Exercise: find the biaxial strain in the (0001) plane for which the volume per atom of Li2TaNbO6 (R3) equals 11.085 Å³ to within 0.020 Å³. We use PBE, as implemented in VASP. Only the settings 0, +0.75, +1.5 and +2.25 % are available for the calculations.

We begin at 0 %. The result is 10.850 Å³. Physics helps here: stretching a crystal usually gives it more volume. The current value is too low. So we move to +1.5 %. Its result is 11.086 Å³. The value matches the target within the tolerance. The search is complete after two runs. A finer estimate by interpolation puts exactly 11.085 Å³ at about +1.494 %.